**Search for the strain along [001] under uniaxial stress that gives ZrWC2 (Pmm2) the wanted Fermi velocity**

The aim is to find the strain along [001] under uniaxial stress at which ZrWC2 (Pmm2) has a Fermi velocity of 3.153 ×10⁵ m/s (within 0.006 ×10⁵ m/s), using r2SCAN calculations carried out with GPAW 26.7.0. Runs are restricted to -3, -2, -1 and 0 %.

A value of 3.073 ×10⁵ m/s is obtained in the first run, at 0 %.

The first run was made at one end of the available range, and its result was too low. Only settings on one side of it therefore remain, and the next run uses -1 %, which gives 3.111 ×10⁵ m/s.

From a straight line through the two most recent results, the target should be met at roughly -2.1 %. At -2 %, the nearest available setting, the result is 3.154 ×10⁵ m/s.

With this value inside the tolerance, the search is complete.